Using SevenNet with SevenNet-l3i5, the minimum optical phonon frequency is calculated for candidates from 14 crystals of space group P2_1/m, one at a time, until one reaches 164 cm⁻¹ within 3 cm⁻¹.

The table below lists the known mean atomic mass of each candidate.

```
candidate,mean atomic mass (u)
Ni2SiGe,54.53
NiPtSiGe,88.62
Nb2NiPtSi2,82.63
CoPtSi2,77.55
SiGeSnN4,39.35
FeCoB2,34.10
Hf2NiPtSi2,111.15
Ni3Pd,70.62
ZrGeO4,37.98
HfTiGe2,92.90
MgMnCo2Ag2,68.81
TaNb3N4,64.46
NiPdSi2,55.32
AuPtSi2,112.06
```

The choice is guided by earlier results for crystals of space group P2_1/m, in which a higher mean atomic mass usually accompanies a lower minimum optical phonon frequency.

The first candidate is Ni3Pd, whose minimum optical phonon frequency comes out at 102 cm⁻¹. This is too low, so a crystal with a lower mean atomic mass comes next: FeCoB2, whose mean atomic mass is 34.10 u. It gives 164 cm⁻¹. This crystal is therefore the one being looked for.